## Search over the biaxial strain in the (0001) plane for a desired mean nearest-neighbour distance of Ba2TlPCl2 (P-6m2)

For Ba2TlPCl2 (P-6m2), the aim is a mean nearest-neighbour distance of 3.2351 Å within 0.0040 Å. The biaxial strain in the (0001) plane is varied, and each setting is calculated with r2SCAN in VASP. The available settings for this search are 0, +1.5, +3 and +4.5 %, so the answer has to be taken from these alone.

The first run, at 0 %, gives 3.2143 Å. Because stretching a crystal usually moves its atoms apart, a result that is too low tells us which side of the range to try next. We therefore choose +3 % and obtain 3.2597 Å. A straight line through the last two runs reaches the target at about +1.4 %. The nearest available setting is +1.5 %, which gives 3.2360 Å. After three runs, the setting +1.5 % gives 3.2360 Å and satisfies the target.

The runs are gathered below in the order they were performed.

| strain (%) | mean nearest-neighbour distance (Å) |
|---|---|
| 0 | 3.2143 |
| 3 | 3.2597 |
| 1.5 | 3.2360 |